Which biaxial strain in the (0001) plane gives Ga2SeS (R3m) a density of 4.60 g/cm³, within 0.01 g/cm³? This is found by calculation, with PET-OMat-S+D3(BJ) in UPET. The choice is restricted to -1, 0, +1 and +2 %.

Starting at 0 %, the value comes out at 4.52 g/cm³. The value so far is too low. Since stretching a crystal usually lowers its density, the next setting is −1 %, on the side this points to. It gives 4.60 g/cm³. The result is within the tolerance. The search is complete after two runs.